ScRu (CsCl type): setting the volume per atom by changing the strain along [110] under uniaxial stress

For ScRu (CsCl type), the strain along [110] under uniaxial stress is changed until the volume per atom is 16.736 Å³, within 0.010 Å³. All runs are done with SevenNet-l3i5 in SevenNet. Only the values -3, -1.5, 0, +1.5 and +3 % can be sampled in the calculations.

The starting point is 0 %. It gives 16.607 Å³. The last value was too low. It is known that stretching a crystal usually gives it more volume. This points to +1.5 % as the next setting. The run gave 16.667 Å³. The last two runs, joined by a straight line, point to about +3.2 %. At +3 %, the nearest available setting, the result is 16.729 Å³. This value is close enough to the target. The search is complete after three runs.